**A search over the share of Sb replaced by Sn for a wanted lattice parameter c of AlGaIn2Sb4 (P-4m2)**

Target: a lattice parameter c of 12.861 Å for AlGaIn2Sb4 (P-4m2), within 0.020 Å, reached by adjusting the share of Sb replaced by Sn. Method: PBEsol, in VASP. Within this protocol, a run can be made at each of 0, 6.25, 12.5 and 25 %, and at no setting outside this list.

At 0 %, the starting point, the calculation gives 12.642 Å. At the outer end of the range, the first run fell short of the target. This leaves one direction open, and the protocol continues with 6.25 %. The value obtained there is 12.777 Å. A linear estimate from the last two points puts the target near 10.1 %, so the run is made at 12.5 %, the closest setting available, and gives 12.848 Å. That is within the tolerance, and no further run is needed.